### Locating a target minimum direct gap among crystals of four elements

The question here is which of 14 crystals of four elements has a minimum direct gap of 4.46 eV, within 0.20 eV. The minimum direct gap is calculated with LAK in VASP, one candidate at a time. These calculations start from structures previously relaxed with LDA. Below we list the mean atomic mass of all candidates, which is already known.

| candidate | mean atomic mass (u) |
|---|---|
| ScAlInN3 (C2/m) | 38.1 |
| TaAlSi2O8 (I-4m2) | 32.7 |
| TaPb2BiO6 (I4/m) | 90.0 |
| AlGa2InSb4 (Cm) | 96.0 |
| Mg2GeSnO6 (R3) | 33.6 |
| TaNbB2O8 (I-4m2) | 35.3 |
| Y6AlInN8 (C2/m) | 49.2 |
| YSc6GaN8 (Pm) | 33.8 |
| NaCNO (R3m) | 16.3 |
| HfTi2Pb3O9 (Cmmm) | 69.3 |
| LiLaSn2O6 (Pmm2) | 47.9 |
| LuScAl2O6 (I-42m) | 37.0 |
| CaCdSi2O6 (C2/c) | 30.5 |
| Ta2NbVO10 (Pm) | 47.6 |

The choice is guided by a trend seen in earlier results for crystals of four elements: a higher mean atomic mass mostly comes with a smaller minimum direct gap.

1. The first candidate is TaAlSi2O8, and its minimum direct gap comes out as 5.22 eV.
2. Being above the target, this points to a higher mean atomic mass, so we try Ta2NbVO10 at 47.6 u. It yields 1.64 eV.
3. A straight line through the last two results puts the target at a mean atomic mass of about 35.9 u. Of the remaining candidates, TaNbB2O8 comes nearest with 35.3 u, and it gives 3.70 eV.
4. That falls short, so a crystal with a lower mean atomic mass is next. For Mg2GeSnO6, with a mean atomic mass of 33.6 u, we find 4.57 eV.

This is the crystal that was sought, so the search ends here.